## Matching a required band gap within a set of crystals of space group Cm that contain sulfur

This record addresses the following question: which of 14 crystals of space group Cm that contain sulfur has a band gap of 1.13 eV, within 0.05 eV? The band gap is calculated for one candidate at a time with HSE06@PBE in GPAW. Structural relaxation was carried out separately, with PBE+D3(BJ), before the properties were computed. The mean atomic mass of each candidate is already known and is listed below.

| candidate | mean atomic mass (u) |
|---|---|
| AlGa2In3Se4S2 | 74 |
| HfPt2Se5S | 111 |
| Mo4Se5S3 | 73 |
| ZrSnSe3S | 80 |
| ZnSnS2 | 62 |
| HfSeS | 97 |
| AlGaIn4Se3S3 | 74 |
| GeSnSe3S | 77 |
| W3Se2S4 | 93 |
| CdSnS2 | 74 |
| ZrHfSeS3 | 74 |
| Al4Te2SeS | 59 |
| Bi3SbTe3Se2S | 132 |
| Hf2Se3S | 104 |

Among crystals of space group Cm that contain sulfur, a higher mean atomic mass has mostly gone with a smaller band gap in earlier results, and the search uses this as a guide. The first calculation, for ZnSnS2, yields 1.86 eV. The value is above the target. Next comes a crystal with a higher mean atomic mass: HfSeS, at 97 u. Its result is 1.29 eV. On a straight line through the last two points, the target corresponds to a mean atomic mass of approximately 107 u. The nearest remaining crystal, Hf2Se3S (104 u), gives 1.14 eV. This value lies within the tolerance, which identifies the crystal sought. The search stops after three runs.